### Target mean nearest-neighbour distance of AlGaSbAs (P3m1): scan over strain along [0001] under uniaxial stress

The question was at which strain along [0001] under uniaxial stress the mean nearest-neighbour distance of AlGaSbAs (P3m1) would come to 2.538 Å, with a tolerance of 0.001 Å. Calculations with PBE in VASP 6.6.1 were used to answer it. Runs could be carried out only at -1.6, -0.8, 0, +0.8 and +1.6 %.

The first run, at 0 %, gave 2.545 Å.

Because stretching a crystal usually moves its atoms apart, a value that was too high pointed towards -0.8 %. The run at -0.8 % gave 2.538 Å. The value fell within the tolerance around the target of 2.538 Å, which ended the search.